We have 11 films with (10-10) faces. We want one whose ionisation energy is 4.82 eV, give or take 0.07 eV. Candidates are calculated one by one with r2SCAN in the unnamed code. The geometries come from an earlier relaxation with PBEsol. Each candidate's band gap is already known from earlier work. Here they are.

```
candidate          crystal structure                     film  band gap (eV)
AlGa4N5(10-10)                     –  14 Å, Al at the surface            2.2
Ga4BN5(10-10)                      –   14 Å, B at the surface            2.3
Sn3Te2S(10-10)                 P-3m1                   15.0 Å            0.2
Sn3Te2Se(10-10)                P-3m1                    7.6 Å            0.6
AlGa3In2N6(10-10)               P31m                   14.8 Å            1.6
CsKRhF6(10-10)                     –  10 Å, Cs at the surface            0.4
Hf3As2S3(10-10)                P-62m                    6.2 Å            0.2
Mg3ZnO4(10-10)                     –  12 Å, Zn at the surface            2.7
GaN(10-10)                  wurtzite                    5.5 Å            2.3
WTeO6(10-10)                     R-3                    5.9 Å            2.4
Pb2SeS(10-10)                   R-3m                    6.1 Å            0.2
```

Among films with (10-10) faces, a larger band gap mostly goes with a higher ionisation energy. We use this to choose the next candidate. We begin with Ga4BN5(10-10). It gives 6.09 eV. A smaller band gap should bring the value down. So we try AlGa3In2N6(10-10), at 1.6 eV. The result is 5.59 eV. That is too high. So we pick a crystal with a smaller band gap: Sn3Te2Se(10-10), whose band gap is 0.6 eV. It gives 4.98 eV. Too high. The next candidate should have a smaller band gap. We take CsKRhF6(10-10) (0.4 eV), which gives 4.85 eV. That matches 4.82 eV. The search ends after four runs.